**Minimum direct gap of crystals of space group Imm2 and selection of a candidate**

For 12 crystals of space group Imm2, the task is to find one whose minimum direct gap equals 1.40 eV within 0.10 eV, by calculating the minimum direct gap of single candidates in SIESTA with WC. The crystal structures used here had previously been relaxed with r2SCAN. The mean atomic mass of each candidate is already known and is listed below.

| candidate | mean atomic mass (u) |
|---|---|
| Na5LiC6 | 16.16 |
| Ga5As4P | 67.93 |
| B3As2N | 32.71 |
| YScGaN3 | 40.93 |
| GaIn4As2P3 | 77.18 |
| LaSc3O6 | 36.98 |
| LaSc3Se6 | 74.76 |
| LaSc3S6 | 46.61 |
| Al4Cu4Se7S | 59.19 |
| Ga5As3P2 | 63.53 |
| B3As2P | 35.54 |
| AlGaInAs3 | 72.72 |

Earlier results for crystals of space group Imm2 show that those with a higher mean atomic mass mostly have a smaller minimum direct gap. This is used to guide the choice of candidates.

1. The search begins with Al4Cu4Se7S, giving 0.90 eV.
2. As the last result is too low, LaSc3S6, with a lower mean atomic mass (46.61 u), was calculated next and gave 0.90 eV.
3. Being below the target, the result points to a lower mean atomic mass. For LaSc3O6 (mean atomic mass 36.98 u), the calculation gave 3.53 eV.
4. A straight line through the last two results put the target at a mean atomic mass of about 44.78 u. Of the remaining candidates, YScGaN3 came nearest (40.93 u) and gave 1.53 eV.

The search was ended without a match. On the basis of the results so far and the rule that guided the search, the wanted crystal is expected to have a mean atomic mass between 40.93 u and 46.61 u, but none of the untried candidates falls in that range. The closest result was obtained for YScGaN3, at 1.53 eV.